Take AlSb (zinc blende). We change its biaxial strain in the (001) plane until the mean nearest-neighbour distance is 2.691 Å, within 0.002 Å. The calculations are PBEsol, done in GPAW 26.7.0. Nothing between the listed points is computed. The available settings are 0, +1.5, +3 and +4.5 %.

We start at +4.5 %. The result is 2.704 Å. The value came out too high. What we know is that stretching a crystal usually moves its atoms apart. So +1.5 % is the sensible next step. It gives 2.677 Å. The last two runs define a straight line. That line reaches the target around +3.1 %. So we go to +3 %, which gives 2.691 Å. This meets the target 2.691 Å within the tolerance. No more runs are needed.